For Cs2NiO2 (I4/mmm), the volume per atom should reach 25.11 Å³, within 0.04 Å³. The task is to find the biaxial strain in the (001) plane at which this happens. Each run is a PBEsol calculation in VASP 6.6.1. The set of possible settings is -2.4, -1.6, -0.8 and 0 %, and no others can be run.

The first run, at 0 %, gives 25.38 Å³.

So far the result is too high. Since stretching a crystal usually gives it more volume, the next setting should be -0.8 %. The run with -0.8 % gives 25.11 Å³. The result matches 25.11 Å³ within the tolerance. So the search stops after two runs.